Calculations with LDA in Quantum ESPRESSO were used to find, among 10 crystals of three elements, one whose effective electron mass is 0.488 mₑ, within 0.040 mₑ. One candidate was calculated at a time.

From earlier calculations, the following values of band gap are available for the candidates:

\begin{tabular}{lrr}
\hline
candidate & structure & band gap (eV) \\
\hline
LaInO3 & P3m1 & 1.63 \\
Na2Zn3Te4 & P-43m & 0.96 \\
KYS2 & R-3m & 2.01 \\
MgCO3 & R-3c & 5.02 \\
LiICl2 & R-3m & 1.37 \\
SrHfO3 & P4/mbm & 3.71 \\
ZrHf3O8 & C2/m & 3.77 \\
Al2InSb3 & Imm2 & 0.86 \\
Sr4TeS3 & Pm-3m & 1.85 \\
Al4As3P & P-43m & 1.20 \\
\hline
\end{tabular}

The candidates were chosen with the help of earlier results for crystals of three elements, in which a larger band gap mostly goes together with a larger effective electron mass.

1. For MgCO3, the first candidate, the effective electron mass came out as 1.178 mₑ.
2. The result exceeded the target, and KYS2, whose band gap was 2.01 eV, was chosen for its smaller band gap. It gave 0.505 mₑ.

The target of 0.488 mₑ is met within the tolerance, so this crystal is the one that was sought.